We want to find the pressure at which Y2GaInO6 (P-6m2) has a band gap of 2.30 eV, within 0.01 eV. To find it, we use calculations with PBE, carried out in ABINIT. Calculations are available only at the following settings: 0, 1.5, 3 and 6 GPa.

Our starting point is 0 GPa, which gives 2.19 eV.

Since the first run already sat at one end of the range of settings and its value was too low, the remaining candidates all lie on one side of it. Of these, 3 GPa comes next, and it gives 2.30 eV. The search therefore ends after two runs, since the result is within the tolerance.